This section shows how the biaxial strain in the (010) plane needed for a volume per atom of 22.10 Å³ in AlGa3AsP3 (Cm) can be found by calculation. We accept a deviation of 0.07 Å³ and use PBEsol in SIESTA. The calculations can be carried out only at the following settings: -1.5, 0, +1.5 and +3 %.

We begin at 0 % and obtain 21.17 Å³. Our result is too low, and we use what is known to decide the next step. As stretching a crystal usually gives it more volume, the appropriate setting is +1.5 %. With it we obtain 21.64 Å³. If we draw a straight line through the last two runs, it meets the target at roughly +3.0 %. We therefore take the nearest available setting, +3 %, and obtain 22.14 Å³. The result meets the target of 22.10 Å³ within the tolerance, and no further runs are needed.